This search targets an elastic constant C33 of 72 GPa (within 10 GPa) among 10 crystals of three elements. I calculate candidates one by one with PET-OMAD-S in UPET.

Earlier calculations give the mean nearest-neighbour distance for each candidate, as summarised below.

```
candidate,structure,mean nearest-neighbour distance (Å)
CaInGe,P-62m,2.90
YSc2N3,P-3m1,2.29
Zr3HfN4,P-6m2,2.26
GeSnSe4,I-4,2.40
TiAlN2,P-4m2,1.93
Sc2InN3,P-3m1,2.25
Li6ZnS4,P6_3mc,2.36
In3Au2Sn,R3m,2.83
ScInN2,I4_1/amd,2.23
AlCuRh2,P4/mmm,2.55
```

Earlier results for crystals of three elements show that those with a larger mean nearest-neighbour distance mostly have a lower elastic constant C33. I use this trend to guide the choice of the next candidate.

I begin with GeSnSe4 and find an elastic constant C33 of 32 GPa.

The value lies below the target, so I select YSc2N3, with a smaller mean nearest-neighbour distance of 2.29 Å. I find 389 GPa.

The last two results, joined by a straight line, place the target at a mean nearest-neighbour distance of roughly 2.39 Å. I take Li6ZnS4, whose mean nearest-neighbour distance of 2.36 Å is closest, and obtain 77 GPa.

This crystal is the one sought, as its value is close enough to 72 GPa to meet the tolerance.